Selecting from films with (010) faces by electron affinity

Of 9 films with (010) faces, one was sought with an electron affinity of 3.94 eV, within 0.20 eV. The electron affinity was calculated candidate by candidate, using HSE06@PBE in GPAW. The calculations started from structures already relaxed with r2SCAN. Values of band gap from earlier calculations, one per candidate:

```
candidate        crystal structure    film  band gap (eV)
Al4AsP3(010)                    Cm   7.9 Å            2.1
CaH2(010)                     Pnma   5.3 Å            4.3
TlBS3(010)                  P2_1/c   5.9 Å            3.1
ZrGeO4(010)                   Cmmm  13.4 Å            3.1
Al2Ga2AsP3(010)                 Cm   5.9 Å            1.2
HfO2(010)                   P2_1/c  10.3 Å            3.3
Al4GaAs5(010)                   Cm   8.0 Å            1.9
Al4SbAs3(010)                   Cm   4.1 Å            2.5
CsO(010)                      Immm   6.4 Å            2.6
```

Among films with (010) faces, a larger band gap had mostly gone with a smaller electron affinity in earlier results. The search was steered by this.

Run 1 was on Al4SbAs3(010). The electron affinity came to 3.41 eV.

Since the value was too low, the next candidate needed a smaller band gap. Al4AsP3(010), at 2.1 eV, was run and gave 4.00 eV.

The value fell within the tolerance, so the search ended with this crystal.